### Which share of Mg replaced by Zn gives the wanted density for MgO (rock salt)

I looked for the share of Mg replaced by Zn at which MgO (rock salt) has a density of 4.82 g/cm³, within 0.20 g/cm³. The runs used PBEsol in Quantum ESPRESSO. We can only run it at 0, 25, 50, 75 and 100 %.

The starting point was 50 %, which gave 5.29 g/cm³.

That is too high. One run doesn't tell which way to go, so I ran a second one at 75 %. It gave 6.13 g/cm³.

A straight line through the last two runs reaches the target at about 36 %. The nearest available setting is 25 %. It gave 4.44 g/cm³.

Neither 25 % nor 50 % is within the tolerance, though 4.82 g/cm³ lies between their results. They are neighbours, so nothing is left to try. The nearer one is 25 %, at 4.44 g/cm³. A linear estimate gives about 36 %.

The table below lists every run in order.

| share replaced (%) | density (g/cm³) |
|---|---|
| 50 | 5.29 |
| 75 | 6.13 |
| 25 | 4.44 |